For Zr4Co7Ge6 (Im-3m), the question is what strain along [001] under uniaxial stress gives a transverse strain of -0.342 %, within 0.080 %. Runs at different settings were calculated in MACE 0.3.16 with MACE-MPA-0. Calculations can only be carried out at the following settings: -3, -1.5, +1.5 and +3 %.

The first run, at -3 %, gives 0.896 %.

The current result is too high. From physics it is known that a crystal that is stretched in one direction usually shrinks across it. Following this, the next run used +1.5 % and gave -0.396 %. The result is within the tolerance, so the search is complete after two runs.